## Crystals that contain cobalt: selection by formation energy

Calculations with PET-OMat-S in UPET 0.3.1 are made for one candidate after another, to find which of 12 crystals that contain cobalt has a formation energy of −0.4952 eV/atom within 0.0200 eV/atom. The table below lists the mean nearest-neighbour distance for each candidate, taken from earlier calculations.

```
candidate             mean nearest-neighbour distance (Å)
Mn2CoCuSb2 (R3m)                                   2.5323
Co3PtSi3Ge (Pm)                                    2.3180
TiTa2Co9 (Cmmm)                                    2.5358
CoWGe (P-62m)                                      2.4150
ScCo6Ge6 (P6/mmm)                                  2.4540
Mn3Co2PtSb3 (P3m1)                                 2.5176
Co2Pt2Si3Ge (Pm)                                   2.3281
Ga3Fe3Co4Ni2 (P-3m1)                               2.4614
Co2PtSi3 (P4/mmm)                                  2.4639
CoAs (Cmc2_1)                                      2.3829
CoNi2Cu6Pt3 (Pmm2)                                 2.5726
FeCoPt2 (P4/mmm)                                   2.6787
```

Earlier results for crystals that contain cobalt show that those with a larger mean nearest-neighbour distance mostly have a higher formation energy. This guides the choice of candidates.

The calculation for Ga3Fe3Co4Ni2, the first candidate, gives a formation energy of −0.2123 eV/atom.

The result exceeds the target, so the search turns to a smaller mean nearest-neighbour distance. With Co3PtSi3Ge, whose mean nearest-neighbour distance is 2.3180 Å, the value is −0.4854 eV/atom.

This lies within the tolerance of the target, and the crystal is the one looked for. The search ends after two runs.